Which of 13 gallium vacancies has a defect formation energy of 6.43 eV, within 0.20 eV? To answer this, we run PBE calculations in VASP, one candidate at a time. The following table shows the outward shift of the neighbours of the candidates, which earlier calculations provide.

```
candidate   crystal structure                                                                defect  mean outward shift of neighbours (Å)
GaAlP2                     Cm                            Ga vacancy (site 2 of 2), cell of 31 atoms                                  0.00
Ga2SbAs                  Pmm2                  Ga vacancy (next to 3 As and 1 Sb), cell of 23 atoms                                 -0.34
GaInN2                   P3m1  Ga vacancy, −1% biaxial strain in the (0001) plane, cell of 35 atoms                                  0.32
GaIn2Sb3                 P3m1                                          Ga vacancy, cell of 23 atoms                                 -0.31
AlGa3InSb5               Imm2                            Ga vacancy (site 1 of 3), cell of 29 atoms                                 -0.33
AlGa3In2N6                 Pm                            Ga vacancy (site 2 of 3), cell of 23 atoms                                  0.23
Ga4Sb3As                 P3m1                            Ga vacancy (site 3 of 4), cell of 31 atoms                                 -0.30
Ga2InN3                  P3m1                            Ga vacancy (site 4 of 4), cell of 35 atoms                                  0.33
GaInSb2                   R3m                                          Ga vacancy, cell of 27 atoms                                 -0.29
ScAlGaN3                 Imm2                                          Ga vacancy, cell of 29 atoms                                  0.12
AlGaInP3                   Cm                                          Ga vacancy, cell of 35 atoms                                 -0.07
Al2GaAs2P                Imm2                                          Ga vacancy, cell of 29 atoms                                 -0.07
AlGa2In3P6               P3m1                            Ga vacancy (site 1 of 2), cell of 35 atoms                                  0.00
```

Earlier results for gallium vacancies show that those with a larger outward shift of the neighbours mostly have a higher defect formation energy. I use this to guide the choice.

The first candidate is the Ga vacancy in AlGaInP3, and its defect formation energy is 4.47 eV. With the result below the target, we turn to a larger outward shift of the neighbours. The candidate the Ga vacancy in AlGa3In2N6 has an outward shift of the neighbours of 0.23 Å and gives 6.53 eV. The result falls within the tolerance, so this is the crystal the search is after.